The target is a density of 6.689 g/cm³ for LaNiSi (I4_1md), within 0.009 g/cm³. The setting to vary is biaxial strain in the (001) plane. Each run uses LDA in the unnamed plane-wave code. The settings at which a calculation may be performed are restricted to -3, -2, -1 and 0 %.

The first run is at 0 %. It gives 6.500 g/cm³.

So far the result was too low. It is known that stretching a crystal usually lowers its density. That pointed to −1 % as the next setting. The run gave 6.566 g/cm³.

A linear estimate from the last two runs points to about −2.9 %. The run at −3 % is the nearest possible. Its value is 6.689 g/cm³.

The target is met within the tolerance. That ends the search after three runs.